Searching crystals that contain phosphorus for a wanted minimum direct gap

Here we have 13 crystals that contain phosphorus, and we look for one with a minimum direct gap of 1.80 eV, within 0.10 eV. The minimum direct gap is calculated for one candidate at a time with PBE in VASP. The mean atomic mass is already known for every candidate. Here it is:

```json
[
  {"candidate": "InP3O9", "structure": "Cc", "mean atomic mass (u)": 27.1},
  {"candidate": "ZnSnP2", "structure": "I-42d", "mean atomic mass (u)": 61.5},
  {"candidate": "Li2TaPO6", "structure": "P4/m", "mean atomic mass (u)": 32.2},
  {"candidate": "SrHgPBr", "structure": "Pmm2", "mean atomic mass (u)": 99.8},
  {"candidate": "SrBPF10", "structure": "P-62m", "mean atomic mass (u)": 24.6},
  {"candidate": "Li2BiPF12", "structure": "P-1", "mean atomic mass (u)": 30.1},
  {"candidate": "AlGa5P6", "structure": "R3", "mean atomic mass (u)": 46.8},
  {"candidate": "AlGa3As2P2", "structure": "Pmm2", "mean atomic mass (u)": 56.0},
  {"candidate": "BaMg2P2", "structure": "P-3m1", "mean atomic mass (u)": 49.6},
  {"candidate": "Ga7AsP6", "structure": "Imm2", "mean atomic mass (u)": 53.5},
  {"candidate": "Al2In2AsP3", "structure": "R3m", "mean atomic mass (u)": 56.4},
  {"candidate": "Al6GaAs6P", "structure": "R3m", "mean atomic mass (u)": 50.9},
  {"candidate": "Cd2P2O7", "structure": "C2/m", "mean atomic mass (u)": 36.3}
]
```

Earlier results for crystals that contain phosphorus show that those with a higher mean atomic mass mostly have a smaller minimum direct gap. We use this to guide our choice. Our first candidate, ZnSnP2, gives 0.69 eV. Since the result is too low, the next candidate should have a lower mean atomic mass. We take BaMg2P2 (49.6 u) and get 1.76 eV. That is the crystal we wanted. The search ends here.